At which biaxial strain in the (100) plane does the strain normal to the plane of Cs2SnI3Br3 (Fmm2) come to 1.2 %, within 0.3 %? This is determined below with PBE in the unnamed plane-wave code. The settings considered here are restricted to -2.4, -1.2, +1.2 and +2.4 %.

At +1.2 %, a value of -1.3 % is obtained. It is known that a crystal that is stretched in a plane usually gets thinner across it. With the current value too low, the calculation was therefore repeated at -1.2 %, which yielded 1.3 %.

With this value, the target of 1.2 % is met within the tolerance, so the search was ended after two runs. By interpolation between the runs, the target of exactly 1.2 % is placed at about -1.11 %.